Here the question is at which thickness of a film with (110) faces the density of states near the Fermi level of FeCo (CsCl type) comes to 0.614 states/eV per atom (within 0.001 states/eV per atom). Calculations with PBE in SIESTA provide the answer. Before the calculations reported here, each structure was relaxed with PBEsol. Runs are available at 6, 8, 9.9 and 11.9 Å and at no other settings.

Our first calculation was done at 8 Å. It yields 0.617 states/eV per atom. Since the result is too high and one run alone does not show the direction, a second run followed at 9.9 Å. It yields 0.614 states/eV per atom. The result falls within the tolerance, so this setting is the one we keep.